A target minimum direct gap among crystals that contain boron

The search here runs through 11 crystals that contain boron, looking for a minimum direct gap of 0.64 eV within 0.10 eV. Each candidate is calculated in turn with r2SCAN+D3(BJ), using GPAW. Before these calculations, the crystal structures had been relaxed with PBE+D3(BJ).

Known values of mean atomic mass for all candidates are collected below.

| candidate | mean atomic mass (u) |
|---|---|
| AlB5N6 (P-6m2) | 13.76 |
| GaB5P2N4 (Amm2) | 20.15 |
| GaBAsN (P-6m2) | 42.37 |
| AlB7N8 (P-6m2) | 13.42 |
| B2PN (P-6m2) | 16.65 |
| Al3InB4N8 (Pmm2) | 21.94 |
| AlBAsN (P-6m2) | 31.68 |
| ZnB2I8 (P-3m1) | 100.20 |
| AlB3N4 (Pmm2) | 14.43 |
| MgB2H8 (P-3m1) | 4.91 |
| Al3GaB4N8 (Pmm2) | 19.12 |

Among crystals that contain boron, a higher mean atomic mass has mostly gone together with a smaller minimum direct gap in earlier results, and that pattern guides the search. First up is MgB2H8, with a result of 5.37 eV. Too high, then. Next is ZnB2I8, whose mean atomic mass of 100.20 u is higher, and it yields 0.64 eV. That matches the target of 0.64 eV, so this crystal is the one sought.